### Dependence of the density of Ga4As3P (Pm) on pressure

A target density of 5.134 g/cm³ for Ga4As3P (Pm), within 0.006 g/cm³, is approached by varying the pressure, with each run computed using PBEsol+D3 in GPAW. The accessible settings were limited to 0, 0.5, 1, 1.5 and 2 GPa, and no intermediate values were considered.

The first run, at 0 GPa, gives 5.039 g/cm³.

1 GPa was tried next, because the value so far was too low and pressure raises the density. It gave 5.102 g/cm³.

The target is estimated at roughly 1.51 GPa by a straight line through the last two points. The calculation is performed at the nearest available setting, 1.5 GPa, giving 5.133 g/cm³.

This result is within the tolerance, so the search was concluded.